# Solving for the uniaxial strain along z at which Ag2O (Pn-3m) reaches a target pressure

At which uniaxial strain along z does the pressure of Ag2O (Pn-3m) come to 1.8 GPa, within 0.1 GPa? We answer this with PBE calculations in the unnamed code. Only the following settings can be computed: -3, -2.4, -1.8, -1.2 and -0.6 %.

We start at -3 %. The result is 2.3 GPa.
The value so far is too high. We know that stretching a crystal lowers the pressure in it. The next setting is therefore -2.4 %. It gives 1.8 GPa.
That lies within the tolerance. The search took two runs.